We look for the pressure that brings the minimum direct gap of In2Ge2O7 (C2/m) to 4.545 eV, within 0.020 eV, using GLLB-SC calculations in GPAW. Structures had been relaxed with r2SCAN before these calculations. Only the settings 0, 1.5, 3 and 6 GPa are available for runs.

The first run, at 0 GPa, gives 4.388 eV. The value from the first run, taken at an end of the range, is too low. This leaves the settings on one side only, and 1.5 GPa comes next, giving 4.476 eV. A linear estimate from the last two runs gives about 2.7 GPa. The next run uses the nearest setting, 3 GPa, and gives 4.559 eV. This lies within the tolerance of the target, so no further run is needed. Total: three runs.